At which pressure would the minimum direct gap of GaBN2 (R3m) come to 4.774 eV, within 0.020 eV? We answered this with HSE06@PBE runs in GPAW 26.7.0. Before these calculations, the crystal structures were relaxed with r2SCAN. Runs were possible only at 0, 5, 10 and 20 GPa.

At 20 GPa, the first result was 5.199 eV. Because the first run, at an extreme setting, already gave a value that was too high, the search could only move in one direction. 10 GPa came next and gave 5.024 eV.

A straight line through the last two runs reached the target at about −4.3 GPa. The nearest available setting was 0 GPa, which gave 4.785 eV. The value was within the tolerance, which ended the search.